For Mo2TeS3 (P3m1), the strain along [0001] under uniaxial stress is sought at which the density comes to 6.12 g/cm³ within 0.01 g/cm³. The runs use LDA in Quantum ESPRESSO. Calculations are available only at the following settings: -1.5, -0.75, 0, +0.75 and +1.5 %.

At 0 %, the first run yields 6.21 g/cm³. It is known that stretching a crystal usually lowers its density. As the value is too high, the search moves to +1.5 % and obtains 6.12 g/cm³. At +1.5 %, the result of 6.12 g/cm³ meets the target. In all, two runs were made.